The aim is to find the strain along [001] under uniaxial stress that brings the transverse strain of Ga2O3 (C2/m) to 0.512 %, to within 0.050 %. Each run is a calculation with CHGNet 0.3.0 in the chgnet package. Calculations are available only at -1.5, -0.75, +0.75 and +1.5 %.

The first run, at -0.75 %, gives 0.269 %.

The value found up to this point is too low. A crystal that is stretched in one direction usually shrinks across it, so the search moves to -1.5 %, where the result is 0.514 %.

That is close enough to the target of 0.512 %, and the search stops here.

Between the runs, a value of exactly 0.512 % would lie at roughly -1.494 %.